LaAuGe (P6_3mc): change in volume per atom against pressure

At which pressure does the change in volume per atom of LaAuGe (P6_3mc) reach -0.557 %, within 0.090 %? Calculations with r2SCAN in the unnamed code answer this. We can run at 0.5, 1, 1.5 and 2 GPa. No other settings are possible.

The search begins with a run at 1.5 GPa, which gives -1.780 %.

This lies below the target. A second run at 0.5 GPa should show which way to go. It yields -0.617 %. This result meets the target. The search stops after two runs.